The task is to tune the biaxial strain in the (111) plane for Cu3Pd (Cu3Au type) until its minimum optical phonon frequency is 147.93 cm⁻¹, give or take 0.30 cm⁻¹. Each run is an r2SCAN calculation in the unnamed code. The setting is limited to a fixed set. It can take -1, 0, +1 and +2 %, and nothing in between.

The search begins at +1 %, where the value is 138.70 cm⁻¹.

Too low. With one point the direction is unclear. A second run at +2 % gives 129.56 cm⁻¹.

A straight line through the last two runs reaches the target at about 0.0 %. The nearest available setting is 0 %. It gives 147.14 cm⁻¹.

Not far enough yet. The next run goes on to -1 %. It gives 148.54 cm⁻¹.

The search ends without a match. The target of 147.93 cm⁻¹ falls between the results for -1 % and 0 %. These are neighbouring settings, but both miss the tolerance. We report -1 %, which gives 148.54 cm⁻¹. Linear interpolation puts the target near -0.6 %.

Table of runs, in the order made:

| strain (%) | min. optical phonon at Γ (cm⁻¹) |
|---|---|
| 1 | 138.70 |
| 2 | 129.56 |
| 0 | 147.14 |
| -1 | 148.54 |